Calculations with HSE06, run in VASP, can tell us at which biaxial strain in the (110) plane the strain normal to the plane of W3MoO12 (I4mm) comes to -0.777 %, within a tolerance of 0.200 %. The calculations can only be carried out at a fixed set of settings, namely -2, -1, +1 and +2 %.

The search opens at -2 %, with a result of 1.615 %. The value so far is too high. Since a crystal that is stretched in a plane usually gets thinner across it, the next setting to try is +1 %, on the side this points to. It gives -0.744 %. With this, the target of -0.777 % is met within the tolerance, and no further runs are needed.